The volume per atom of Al2Fe3Mo3C2 (P-4m2) should reach 12.66 Å³, within 0.02 Å³. The pressure needed for this is found by PBE calculations in the unnamed code. Runs can be made at 0, 2, 4 and 8 GPa and at no other settings.

The run at 2 GPa comes first and gives 12.56 Å³.

The value so far is too low. Since pressure lowers the volume per atom, the next setting is 0 GPa, which gives 12.67 Å³. This satisfies the target within tolerance, and the search ends.